Exercise: at which biaxial strain in the (001) plane does the in-plane stress of GeSnSb4Te8 (Cm) reach -0.8 GPa, within 0.2 GPa? We answer this with calculations using PET-OMat-S+D3(BJ) in UPET. The runs can be done at -2.4, -1.2, +1.2 and +2.4 %. No other settings are possible.

The first setting is -2.4 %. The value there is -1.8 GPa. We have a value that is too low. It is known that more stretching needs more tensile stress. This points to -1.2 % as the next setting. That run gives -0.8 GPa. This value is close enough to the target of -0.8 GPa. The search stops here.